Share of Ba replaced by Sr as a means of setting the Debye temperature of BaS (rock salt)

The aim is to determine the share of Ba replaced by Sr for which BaS (rock salt) attains a Debye temperature of 252.06 K, within a tolerance of 4.00 K. The calculations are carried out in Quantum ESPRESSO with PBEsol. Calculations are available only at the following settings: 0, 25, 75 and 100 %.

At 100 %, the initial calculation yields 336.52 K. At the extreme setting used first, the value was too high. This leaves only the settings on one side to be tried. The run at 75 % gives 309.36 K. Linear estimation from the two latest results suggests a setting of about 22 %. The nearest one available, 25 %, returns 269.24 K. A straight line through the last two runs reaches the target at about 4 %. The nearest available setting is 0 %, which gives 253.91 K. This value meets the target of 252.06 K within the tolerance, which concludes the search.